Finding the pressure that gives AlGaSe5 (I-4) a chosen birefringence

For AlGaSe5 (I-4), I searched for the pressure that gives a birefringence of -0.7177 within 0.0030, using calculations with r2SCAN+D3(BJ)-ATM in the unnamed code. My calculations are limited to the settings 0, 0.5, 1, 1.5 and 2 GPa.

I started at 0 GPa and got -0.6705. The starting setting was already at the limit of the range, and the value was too high, so only one direction was left to search. The run with 0.5 GPa gave -0.6867.

A straight line through the last two runs reaches the target at about 1.46 GPa. The nearest setting I could use was 1.5 GPa, and it gave -0.7161. The result is within the tolerance, which ended the search after three runs.